A search for effective hole mass among crystals that contain zirconium

Here we search 10 crystals that contain zirconium for an effective hole mass of 1.0 mₑ, to within 0.1 mₑ. Each candidate is calculated in turn with r2SCAN, using VASP. For the record, r2SCAN+D3(BJ) was used to relax the crystal structures before these values were calculated.

Each candidate's band gap is available from earlier work, summarised here:

```
candidate,structure,band gap (eV)
ZrPtS4,P2/m,0.90
ZrHfSe2S2,Cm,0.94
Zr2HfS6,P-3m1,1.18
ZrNCl,R-3m,2.06
ZrS2,CdI2 type,1.17
ZrHf2Se2S4,C2/m,1.07
ZrSeS,P3m1,0.92
ZrSn2SeS5,P3m1,1.00
ZrMo2O8,C2/m,3.32
ZrHf4Se10,C2/m,0.77
```

Previous results for crystals that contain zirconium point to a simple pattern. Where the band gap is larger, the effective hole mass is mostly larger as well, and the search follows that.

The first candidate is ZrHf4Se10, with an effective hole mass of 0.5 mₑ.

Since the value falls short, we turn to Zr2HfS6, with a larger band gap of 1.18 eV. The result is 0.8 mₑ.

Below target. Next is ZrNCl, chosen for its larger band gap (2.06 eV), and it gives 1.0 mₑ.

That matches 1.0 mₑ closely enough, so this crystal is the one.